Tuning the volume per atom of In3Ni2Pd (Cmmm) through the pressure

The volume per atom of In3Ni2Pd (Cmmm) should come to 17.4 Å³, within 0.1 Å³. I searched for the pressure that does this, using PET-OMAD-S in UPET 0.3.1. We can only run it at 0, 3, 6 and 12 GPa.

First I tried 12 GPa. The result was 16.4 Å³.
So far the value is too low. Since pressure lowers the volume per atom, the next setting should be 6 GPa. It gives 17.1 Å³.
A linear estimate from the last two runs puts the target near 3.4 GPa. I used 3 GPa, the closest setting available. The result was 17.4 Å³.
This lies within the tolerance of the target. The search took three runs.

The table below lists every run in order.

| pressure (GPa) | volume per atom (Å³) |
|---|---|
| 12 | 16.4 |
| 6 | 17.1 |
| 3 | 17.4 |